This entry records a search for the share of Te replaced by S at which BeTe (zinc blende) has a lattice parameter a of 4.957 Å, to within 0.040 Å. All runs use PET-OMAD-S in UPET 0.3.1. Calculations could be carried out only at the following settings: 0, 25, 50, 75 and 100 %.

Starting at 100 %, the calculation yielded 4.840 Å. Since the first run already sat at the end of the range and fell short of the target, the only settings left to test are on the opposite side. Setting 50 % was taken next and gave 5.235 Å. According to a linear estimate based on the last two runs, the target lies at about 85 %. The nearest possible setting is 75 %, and it gave 5.043 Å. The target of 4.957 Å is bracketed by the results for 75 % and 100 %, which are neighbours among the available settings. Both miss the tolerance, so no setting is accepted. The result for 75 % is the closest, at 5.043 Å. By linear interpolation the target would be reached at about 86 %.